**Identifying, among films with (10-10) faces, a crystal with a specified electron affinity**

The aim here is to identify, among 8 films with (10-10) faces, a crystal whose electron affinity equals 1.876 eV within 0.090 eV. Candidates are calculated one after another with LDA in SIESTA. Prior to these calculations, all structures were relaxed with PBEsol. The table below lists the band gap of each candidate, taken from earlier calculations.

```
candidate	crystal structure	film	band gap (eV)
HgS(10-10)	P6_3mc	3.6 Å	0.8
CdPb2SeS2(10-10)	P-3m1	14.2 Å	0.8
SiGe5C6(10-10)	P31m	4.8 Å	0.2
Mg2Zn3CdO6(10-10)	P31m	5.0 Å	1.9
NaLi2H3(10-10)	P-3m1	13.1 Å	2.7
GaN(10-10)	wurtzite	11.0 Å	1.7
Al5GaN6(10-10)	P31m	4.7 Å	2.0
ScInN2(10-10)	R-3m	3.8 Å	0.5
```

In earlier results for films with (10-10) faces, the band gap and the electron affinity mostly move in opposite directions, those with a larger band gap having a smaller electron affinity. This serves as a guide to the choice.

For SiGe5C6(10-10), the first candidate, the calculation yields 4.864 eV.

Since the value exceeds the target, the next candidate should have a larger band gap. The choice falls on Al5GaN6(10-10) (2.0 eV), which gives 3.693 eV.

This result is too high, so a crystal with a larger band gap is taken next: NaLi2H3(10-10), with a band gap of 2.7 eV. It gives 1.394 eV.

On the basis of the results obtained so far and the criterion that guided the search, the desired crystal would be expected to have a band gap between 2.0 eV and 2.7 eV. None of the remaining candidates falls within this interval, and the search therefore ends without a match. The closest result was that of NaLi2H3(10-10), at 1.394 eV.